Using PBE in VASP, we determine at which biaxial strain in the (010) plane the Fermi velocity of FeNiPdPt (Pmmm) comes to 3.142 ×10⁵ m/s, within 0.010 ×10⁵ m/s. Keep in mind that runs exist only for -3.6, -2.4, -1.2 and 0 %, so the answer must be one of these settings.

A first calculation at 0 % yields 3.186 ×10⁵ m/s. The search began at one boundary of the settings, where the value proved too high. Moving to the only side left, it tries -1.2 % and finds 3.143 ×10⁵ m/s. Since this lies within the tolerance, the search is finished.